Pressure needed for a chosen lattice parameter a in Pd (fcc)

Target: a lattice parameter a of 3.8811 Å for Pd (fcc), within 0.0020 Å. Setting: pressure. Method: r2SCAN in GPAW 26.7.0. The available settings are limited to 0, 1.5, 3, 4.5 and 6 GPa.

The search opens with a run at 6 GPa. The result is 3.8775 Å.

The current value is too low. It is known that pressure usually shortens the lattice parameters, so 4.5 GPa is the sensible next setting. It gives 3.8865 Å.

This one has no exact answer. 4.5 GPa and 6 GPa sit next to each other and their results enclose 3.8811 Å, but both are outside the tolerance. 6 GPa gives the closest value, 3.8775 Å. Drawing a straight line between the two results, the target would be reached at around 5.4 GPa.